Screening crystals that contain aluminium for a chosen minimum direct gap

The task: find, among 11 crystals that contain aluminium, a crystal whose minimum direct gap is 1.314 eV within 0.100 eV. We run PBE in GPAW, one candidate at a time. We used structures already relaxed with PBEsol and did not relax them again.

Here is the mean atomic mass of every candidate, which we know beforehand.

| candidate | structure | mean atomic mass (u) |
|---|---|---|
| AlSbO4 | P3_221 | 35.5 |
| ScAlN2 | P-4m2 | 25.0 |
| YAlGa2N4 | Pm | 38.9 |
| YAlGa2P4 | Pm | 47.4 |
| Al2GaInSe6 | R3 | 71.2 |
| AlIn2Sb3 | I-4m2 | 103.7 |
| Mg2AlTlI8 | Cmmm | 107.9 |
| AlB2Sb3 | Imm2 | 69.0 |
| Al2Ga4As3P3 | Pm | 54.2 |
| Al2Ga2Bi2Se9 | Pbam | 88.1 |
| LiAlTe2 | I-42d | 72.3 |

We can use what is known for crystals that contain aluminium. In earlier results, those with a higher mean atomic mass mostly had a smaller minimum direct gap, so that is how we pick.

The first calculation, for ScAlN2, gives a minimum direct gap of 2.917 eV. Too high, which points to a higher mean atomic mass. AlB2Sb3, at 69.0 u, gives 0.488 eV. The linear estimate from the last two results is a mean atomic mass of about 54.0 u. Of those left, Al2Ga4As3P3 is nearest at 54.2 u: 1.285 eV. That matches the target 1.314 eV within the tolerance, so this is the crystal we wanted.